**Finding the biaxial strain in the (110) plane that gives AgGaS2 (I-42d) a chosen minimum direct gap**

At which biaxial strain in the (110) plane does the minimum direct gap of AgGaS2 (I-42d) reach 0.92 eV, within 0.01 eV? Calculations with PBEsol in VASP answer this. The available settings are -1.6, -0.8, 0, +0.8 and +1.6 %, and no others can be run.

Starting at 0 %, the calculation gives 0.95 eV.

That is too high. One run does not show which way to go, so a second run is made at +0.8 %. It gives 0.92 eV. This meets the target. At +0.8 % the value is 0.92 eV, close enough to 0.92 eV. It took two runs.